Pressure and the band gap of Mo2TeSe2S (Cm)

The task is to find the pressure at which Mo2TeSe2S (Cm) has a band gap of 0.48 eV, to within 0.01 eV. Calculations with PBE+D3(BJ), run in VASP 6.6.1, are used for this. The admissible settings are 0, 1, 2 and 4 GPa, and no values between them are computed.

The first run, at 0 GPa, gives 0.58 eV. An extreme setting was used first, and the value it produced is above the target. Because no setting lies further out, the search proceeds inward to 1 GPa, which gives 0.54 eV.

The last two results, joined by a straight line, meet the target at about 2.5 GPa. At 2 GPa, the available setting closest to this, the result is 0.48 eV. The result lies within the tolerance of the target value, and the search stops after three runs.